This page records a search among 9 crystals that contain antimony for a density of 5.74 g/cm³, within 0.04 g/cm³. Each candidate is calculated in turn with r2SCAN in VASP 6.6.1.

Already available for all candidates is the mean atomic mass, as listed below.

```
candidate          mean atomic mass (u)
Ti6GaBSb (P-6)                       54
In2BSb2As (I-4m2)                    93
Al4Bi2SbP (P3m1)                     85
Al3SbAsN (P3m1)                      49
Ga2CuSbS2 (I-4m2)                    65
GaIn3SbAs2P (Pm)                     90
BaRh2Sb2 (I4/mmm)                   117
KNaSb2O6 (R3)                        40
Ga3Sb2As (P3m1)                      88
```

Among crystals that contain antimony, a higher mean atomic mass has mostly been found together with a higher density in earlier results. The choice of the next candidate was guided by this.

Ti6GaBSb is calculated first, and its density comes out as 5.66 g/cm³.

Too low a value is found, so the search moves to a higher mean atomic mass. For Ga2CuSbS2, with 65 u, 4.91 g/cm³ is obtained.

For Ga2CuSbS2, the value moved away from the target, contrary to the rule of thumb. The mean atomic mass is therefore not the only factor, and the search goes on. Since the value is too low, a higher mean atomic mass is looked for. Al4Bi2SbP (85 u) is chosen and gives 4.95 g/cm³.

With the result below the target, In2BSb2As is calculated next, as its mean atomic mass of 93 u is higher. This yields 5.75 g/cm³.

Since the result lies within the tolerance of the target, the search among the crystals is ended here, after four runs.